Which of the 12 crystals that contain molybdenum has a maximum zone-centre phonon frequency without LO shift of 249.25 cm⁻¹? A result within 10.00 cm⁻¹ is accepted, and the maximum zone-centre phonon frequency without LO shift is obtained for each candidate separately from PET-OMat-S calculations in UPET.

For all candidates, the mean atomic mass is known in advance. The values are as follows.

| candidate | mean atomic mass (u) |
|---|---|
| Mo2SiGe3 (Pm) | 72.98 |
| NbCo2Mo (Cmmm) | 76.68 |
| HfMoSi (half-Heusler) | 100.84 |
| ZrTi2MoSi4 (Pmm2) | 49.41 |
| Hf3Mo2N5 (R-3m) | 79.74 |
| TiCrMoN3 (P3m1) | 39.64 |
| NiMo (WC type) | 77.32 |
| Al3Mo (I4/mmm) | 44.22 |
| Ti3MoSi4 (Pmmm) | 43.99 |
| Hf2TiMoN4 (I4/mmm) | 69.60 |
| W2MoSi6 (C222) | 70.24 |
| CoMo2 (fluorite) | 83.61 |

Among crystals that contain molybdenum, a higher mean atomic mass has mostly been found to go with a lower maximum zone-centre phonon frequency without LO shift. The choice of candidates is guided accordingly.

A first calculation is made for NbCo2Mo, giving 262.28 cm⁻¹.

The value lies above the target. A candidate with a higher mean atomic mass is therefore needed, and NiMo, with 77.32 u, is calculated, giving 246.26 cm⁻¹.

The crystal sought has thus been found, after two runs.